Finding the share of In replaced by Al at which GaIn2As3 (Imm2) reaches a set mean nearest-neighbour distance

Calculations with r2SCAN in the unnamed plane-wave code determine at which share of In replaced by Al the mean nearest-neighbour distance of GaIn2As3 (Imm2) reaches 2.4664 Å, to within 0.0030 Å. Calculations are available only at 0, 25, 50, 75 and 100 %.

The first run, at 100 %, gives 2.4564 Å. The opening run, at an extreme setting, gave too low a value. That leaves settings on a single side. Next is 75 %, with a result of 2.4654 Å. That result meets the target of 2.4664 Å within the tolerance. The search stops after two runs.